Locating a crystal of specified transverse speed of sound among crystals that contain copper

Among 12 crystals that contain copper, one is sought whose transverse speed of sound lies within 0.050 km/s of 2.669 km/s. The transverse speed of sound is obtained candidate by candidate from MACE-MPA-0 calculations in MACE. The candidates and their known mean atomic masses are listed here.

```
candidate	structure	mean atomic mass (u)
Ni2CuTe4	spinel	98.76
ScInCu2O4	C2/m	43.86
Al7Co2Ni2Cu4	P3m1	45.22
Al2Ni2Cu3Pt3	Pm	94.72
MnCu3	Cu3Au type	61.39
LiCuH2	P4/mmm	18.13
CuSnO3	R3c	46.05
Ti2CoCu	P4/mmm	54.55
Hf2InCuO6	R3	63.13
CoCuRu	P3m1	74.52
TiCu2	P6/mmm	58.32
V6NiCu	Pm-3	53.49
```

Among crystals that contain copper, a higher mean atomic mass has mostly gone with a lower transverse speed of sound in earlier results, and the choice is guided by this.

The search begins with Hf2InCuO6, which gives 2.456 km/s. The value lies below the target, so V6NiCu, whose mean atomic mass of 53.49 u is lower, is calculated next, giving 2.851 km/s. Linear estimation from the last two results points to a mean atomic mass near 57.93 u. TiCu2, whose mean atomic mass is 58.32 u, is the closest left, and it gives 2.647 km/s. That result is within the tolerance, and this crystal is therefore the one sought.